**Finding the pressure that gives HgCdSe2 (P3m1) the wanted mean nearest-neighbour distance**

At which pressure does the mean nearest-neighbour distance of HgCdSe2 (P3m1) reach 2.6052 Å, within 0.0030 Å? I ran MS2 calculations in VASP 6.6.1 to find out. For this check, the available settings are 0, 1, 2, 3 and 4 GPa, so the answer has to come from one of those.

At 0 GPa the result is 2.6582 Å. The value so far is too high. Since pressure usually brings the atoms closer together, the next run goes to 1 GPa, which gives 2.6418 Å. The last two runs, joined by a straight line, hit the target at roughly 3.2 GPa. 3 GPa is the nearest setting I can use, and it gives 2.6120 Å. The value is closer but not there yet, so 4 GPa is next. It gives 2.5987 Å. Neither 3 GPa nor 4 GPa gets within the tolerance, although the target of 2.6052 Å lies between their results and the two settings are neighbours. Closest result: 2.5987 Å, from 4 GPa. By linear interpolation the target corresponds to about 3.5 GPa.

Here are all the runs described above, in the order they were made.

```json
[
  {"pressure (GPa)": 0, "mean nearest-neighbour distance (Å)": 2.6582},
  {"pressure (GPa)": 1, "mean nearest-neighbour distance (Å)": 2.6418},
  {"pressure (GPa)": 3, "mean nearest-neighbour distance (Å)": 2.6120},
  {"pressure (GPa)": 4, "mean nearest-neighbour distance (Å)": 2.5987}
]
```